Which of 11 aluminium vacancies has a defect formation energy of 2.204 eV, within 0.200 eV? This is answered by calculating the defect formation energy of one candidate at a time, with PET-OMat-S in UPET. Previous calculations provide the outward shift of the neighbours of each candidate. They are summarised in the table below.

| candidate | crystal structure | defect | mean outward shift of neighbours (Å) |
|---|---|---|---|
| AlCu | P-1 | Al vacancy (next to 3 Al and 8 Cu), cell of 29 atoms | 0.0 |
| Al7Cu | C2/m | Al vacancy (site 2 of 4), cell of 31 atoms | 0.0 |
| Al5NiW2 | P4/mmm | Al vacancy (next to 6 Al, 2 Ni and 4 W), cell of 31 atoms | -0.1 |
| Al3GaBiAs3 | R3m | Al vacancy (next to 1 As and 3 Bi), cell of 31 atoms | -0.3 |
| Al6C3N2 | R-3m | Al vacancy (next to 1 C and 3 N), cell of 32 atoms | 0.2 |
| ScAlN2 | P4/mmm | Al vacancy, cell of 31 atoms | 0.2 |
| Al3Sb2As | P3m1 | Al vacancy (site 4 of 6), cell of 35 atoms | -0.3 |
| Al5SbAs3P | R3m | Al vacancy (next to 4 As), cell of 39 atoms | -0.1 |
| AlGa2Sb3 | P3m1 | Al vacancy (site 1 of 2), cell of 35 atoms | -0.2 |
| AlBP2 | R3m | Al vacancy, cell of 27 atoms | -0.3 |
| TiNbAl2Ru4 | R-3m | Al vacancy, cell of 31 atoms | 0.0 |

The choice of candidates is guided by earlier results for aluminium vacancies. In these, a larger outward shift of the neighbours has mostly come with a higher defect formation energy. The search starts with the Al vacancy in Al6C3N2, whose defect formation energy turns out to be 5.253 eV. That is above the target. The next candidate therefore has a smaller outward shift of the neighbours: the Al vacancy in Al5NiW2, at -0.1 Å, which gives 2.440 eV. Too high, so the next choice is the Al vacancy in AlGa2Sb3, whose outward shift of the neighbours is smaller (-0.2 Å). The result is 2.193 eV. The target is met by the Al vacancy in AlGa2Sb3, with a result of 2.193 eV. This took three runs.